## Searching films that contain nitrogen for a given band gap

There are 14 films that contain nitrogen to choose from, and the goal is a band gap of 1.756 eV within 0.090 eV. Candidates are calculated in turn with PBE in GPAW.

The mean nearest-neighbour distance of each candidate is already known from earlier calculations:

```
candidate	crystal structure	film	mean nearest-neighbour distance (Å)
TiN(001)	rock salt	14.9 Å	2.09
Sn3N4(0001)	P6_3/m	3.5 Å	2.03
TaN(10-10)	NiAs type	10.1 Å	2.17
Al3PN2(110)	Cmc2_1	15.1 Å	1.97
NbN(10-10)	NiAs type	5.2 Å	2.13
YScAlN3(100)	C2/m	14.4 Å	2.07
ZnSnN2(11-20)	R3m	6.8 Å	1.99
FeCoN(100)	Pmn2_1	4.2 Å	1.85
Al2PN(11-20)	R3m	3.5 Å	1.94
HfTi2N3(010)	Immm	6.5 Å	2.11
ZnSiN2(11-20)	R-3m	8.5 Å	1.86
TaNO(001)	P2_1/c	5.2 Å	1.93
Ca2N(11-20)	R-3m	5.4 Å	2.25
Ge2N2O(110)	–	9 Å, N at the surface	1.80
```

The choice follows a trend seen in earlier results for films that contain nitrogen: those with a larger mean nearest-neighbour distance mostly have a smaller band gap.

Starting with NbN(10-10), the calculated band gap is 0.000 eV. That is too low, so the next pick has a smaller mean nearest-neighbour distance: ZnSiN2(11-20), with 1.86 Å. It gives 1.246 eV. The result is below the target, so I moved to a crystal with a smaller mean nearest-neighbour distance, namely Ge2N2O(110) at 1.80 Å. It gives 1.699 eV. That result is within the tolerance of the target, so this is the crystal the search was after.